At which share of In replaced by Ga does the volume per atom of In2AsP (Pmn2_1) reach 23.32 Å³, within 0.30 Å³? Calculations with r2SCAN in the unnamed code are used to find out. The available settings are limited to 0, 25, 50, 75 and 100 %.

The search opens with a run at 100 %. The result is 21.45 Å³. Run one used an extreme setting, and its value was too low. That leaves settings on one side only, and 75 % comes next, giving 22.81 Å³. Since the last step helped but fell short, we continue to 50 %. The result is 24.14 Å³. Between 50 % and 75 %, two adjacent settings, the result passes 23.32 Å³, yet neither one lands within tolerance. The nearest is 75 %, giving 22.81 Å³. A linear estimate places the crossing near 65 %.